We determine the pressure for which the minimum direct gap of LiF (rock salt) equals 9.39 eV within 0.03 eV, and we do so by running PBE+D3 calculations in SIESTA 5.4.2. Only the settings 0, 1.5, 3, 4.5 and 6 GPa are open to us for calculations.

The search starts at 0 GPa, where the result is 9.02 eV. I start at one end of the range, and the result falls short. This leaves settings on one side only. With 3 GPa, the value becomes 9.40 eV.

Since the value is within the tolerance, the search ends. If we interpolate between the runs, we find that exactly 9.39 eV lies at about 2.92 GPa.